Goal: a density of 7.571 g/cm³ ± 0.010 g/cm³ for ReMoTeS3 (P3m1), by varying the pressure. Calculations: PBE+D3(BJ), VASP 6.6.1. The search is restricted to the settings 0, 0.5, 1, 1.5 and 2 GPa.

The run at 0 GPa comes out at 7.354 g/cm³.
Pressure raises the density. With the value too low, the search moves to 1 GPa, which gives 7.507 g/cm³.
Drawing a straight line through the last two results gives roughly 1.42 GPa. The closest setting, 1.5 GPa, yields 7.577 g/cm³.
This lies within the tolerance. Done after three runs.